At which biaxial strain in the (0001) plane does the volume per atom of Al2PN (P3m1) reach 15.427 Å³, within 0.030 Å³? We answer this with PBE calculations in VASP. Keep in mind that runs exist for -0.75, 0, +0.75 and +1.5 % only.

The first run, at 0 %, gives 15.249 Å³. We move to +0.75 %, since the value so far is too low and stretching a crystal usually gives it more volume. This run gives 15.423 Å³. This is within the tolerance, so the search ends here.